The target is a volume per atom of 32.5 Å³ for ZnCd3Te4 (Cm), within 0.1 Å³, and the setting to be found is the biaxial strain in the (001) plane. All runs use r2SCAN in VASP. Calculations can be run only at the following settings: -3, -1.5, 0, +1.5 and +3 %.

We start at 0 %, which gives 33.5 Å³.

The value so far is too high. Since stretching a crystal usually gives it more volume, the next run moves to -3 %, which gives 32.5 Å³. The run at -3 %, with 32.5 Å³, meets the target of 32.5 Å³. This took two runs in total.